The aim is a density of 4.97 g/cm³ for NaY2FeO6 (R-3), within 0.01 g/cm³, by changing the strain along [0001] under uniaxial stress. Each setting was calculated with r2SCAN, using VASP. One thing to be aware of is that the setting cannot be varied freely. Runs are possible at -1.5, 0, +1.5 and +3 % and at no other values.

I started at 0 %, which gives 5.03 g/cm³. The current result is too high, and stretching a crystal usually lowers its density. Putting those two together, the next setting to try was +3 %. It gave 4.91 g/cm³.

Drawing a straight line through the last two results puts the target at roughly +1.5 %. The closest setting I could use is +1.5 %, and it gives 4.97 g/cm³. This is close enough to the target of 4.97 g/cm³, and the search ends after three runs.